Calculations with PBEsol in VASP are used to find the strain along [11-20] under uniaxial stress at which the uniaxial stress of NbWC (P3m1) comes to -1.93 GPa, within 0.40 GPa. For this question the available settings are -1, -0.5, +0.5 and +1 %. No other values can be computed.

The first run, at +0.5 %, gives 2.15 GPa.

It is known that more stretching needs more tensile stress. As the value obtained so far is too high, the search moves to -0.5 %, and the result there is -2.15 GPa.

This is within the tolerance of the target, so the search ends after two runs.

An interpolation between the runs places the exact value of -1.93 GPa at about -0.449 %.